**Finding the strain along [111] under uniaxial stress that gives GaIn3As4 (P-43m) a chosen mean nearest-neighbour distance**

Here we look for the strain along [111] under uniaxial stress at which the mean nearest-neighbour distance of GaIn3As4 (P-43m) equals 2.583 Å, within 0.001 Å, based on PBE calculations in Quantum ESPRESSO. Runs are available only at the following settings: -0.8, 0, +0.8 and +1.6 %.

The first run, at 0 %, gives 2.580 Å. Going to +0.8 % is the natural next step, because the value is too low and stretching a crystal usually moves its atoms apart. The run at +0.8 % gives 2.583 Å. That falls within the tolerance, which completes the search in two runs.